This search looks among 10 films with (11-20) faces for a work function of 3.9 eV within 0.1 eV. Candidates are taken one by one, and each is calculated with PBE in Quantum ESPRESSO.

Earlier calculations provide the mean nearest-neighbour distance of all candidates, listed here.

\begin{tabular}{lrrr}
\hline
candidate & crystal structure & film & mean nearest-neighbour distance (Å) \\
\hline
MoN(11-20) & WC type & 10.1 Å & 2.1342 \\
Al3Cu(11-20) & R-3m & 4.3 Å & 2.6482 \\
NaTiO2(11-20) & R-3m & 9.0 Å & 2.0595 \\
TaNbC2(11-20) & R-3m & 7.9 Å & 2.1530 \\
PdRh2(11-20) & – & 8 Å, Pd at the surface & 2.6744 \\
ScV2BrN2(11-20) & P-6m2 & 6.2 Å & 2.0452 \\
MoP(11-20) & WC type & 8.1 Å & 2.4199 \\
VWN2(11-20) & P-6m2 & 4.2 Å & 2.0158 \\
CrSb(11-20) & NiAs type & 4.0 Å & 2.7053 \\
HfSiC2(11-20) & P3m1 & 5.0 Å & 1.9488 \\
\hline
\end{tabular}

Among films with (11-20) faces, a larger mean nearest-neighbour distance has mostly gone with a larger work function in earlier results. This guides which candidate to try next.

MoP(11-20) is the first candidate. Its result is 4.5 eV. The value is too high. TaNbC2(11-20), whose mean nearest-neighbour distance is smaller at 2.1530 Å, comes next and gives 3.9 eV. This crystal therefore meets the target of 3.9 eV, and the search is complete.